Target: a mean nearest-neighbour distance of 2.018 Å for LiTi3O4 (Cmmm), within 0.003 Å. Calculations with r2SCAN in the unnamed code search over pressure. The search is limited to runs at 0, 5, 10, 15 and 20 GPa.

Starting at 0 GPa gives 2.032 Å.

The value so far is too high. Since pressure usually brings the atoms closer together, the next run uses 5 GPa, which gives 2.017 Å.

The result lies within tolerance, and the search is complete after two runs.